This search aimed to find the share of Pd replaced by Ir that brings the volume per atom of Pd (fcc) to 14.52 Å³, within 0.04 Å³. All runs used PET-OMat-S in UPET 0.3.1. Runs were only possible at 0, 25, 50, 75 and 100 %.

A first run was made at 25 % and gave 14.98 Å³. The value was above the target. Since the direction was not yet known, we tried 50 % next and got 14.78 Å³. Following a straight line through the last two points, the target should be reached near 82 %. We used 75 %, the nearest available setting, and obtained 14.67 Å³. The change was in the right direction and not large enough, so the next run went further, to 100 %, giving 14.51 Å³. That result met the target of 14.52 Å³, and no further runs were made.